### Search among crystals with the rock-salt structure for a target minimum direct gap

Goal: among 12 crystals with the rock-salt structure, a crystal with a minimum direct gap of 1.8 eV (within 0.1 eV). Each candidate was run singly with rev-vdW-DF2 in CP2K. The table below records the mean nearest-neighbour distance of the candidates, taken from earlier calculations.

```
candidate  mean nearest-neighbour distance (Å)
RbH                                     2.9880
KF                                      2.6707
CsH                                     3.1784
BaTe                                    3.5185
SrSe                                    3.1402
AlN                                     2.0330
SrO                                     2.5977
CsF                                     3.0233
PbSe                                    3.1199
NaH                                     2.4069
CaTe                                    3.1792
NaCl                                    2.8281
```

The next candidate was chosen using earlier results for crystals with the rock-salt structure, in which a larger mean nearest-neighbour distance mostly came with a smaller minimum direct gap.

First candidate: SrSe. Its minimum direct gap came out as 2.7 eV. Above target, so the search went to CaTe, whose mean nearest-neighbour distance of 3.1792 Å is larger. Result: 2.6 eV. To bring the value down toward the target, a larger mean nearest-neighbour distance was tried: BaTe, at 3.5185 Å, which gave 1.9 eV. Its result lay within the tolerance, so this was the crystal looked for. The search ended after three runs.